## Candidates for a given density of states near the Fermi level among crystals of space group R3m

The question addressed is which of 9 crystals of space group R3m has a density of states near the Fermi level of 0.076 states/eV per atom, within 0.010 states/eV per atom. The density of states near the Fermi level is calculated one candidate at a time with PBEsol in the unnamed plane-wave code.

For each candidate, the volume per atom has been determined in earlier calculations. These values are collected in the table below.

| candidate | volume per atom (Å³) |
|---|---|
| WSiC2 | 11.51 |
| Si3C | 14.28 |
| Ga2In2Sb3As | 30.09 |
| TiN | 9.40 |
| Ga2In2AsN3 | 15.97 |
| MoSiC2 | 11.47 |
| BaPbO3 | 15.71 |
| NbSiC2 | 12.14 |
| VSiC2 | 10.81 |

Among crystals of space group R3m, a larger volume per atom has mostly been found together with a lower density of states near the Fermi level in earlier results. The choice of the next candidate is guided by this. A first calculation was made for BaPbO3, giving 0.362 states/eV per atom. The last result lies above the target, which points to a crystal with a larger volume per atom. Ga2In2Sb3As, at 30.09 Å³, produces 0.075 states/eV per atom. This is the crystal that was looked for, and no further candidates are examined. In total, two runs were required.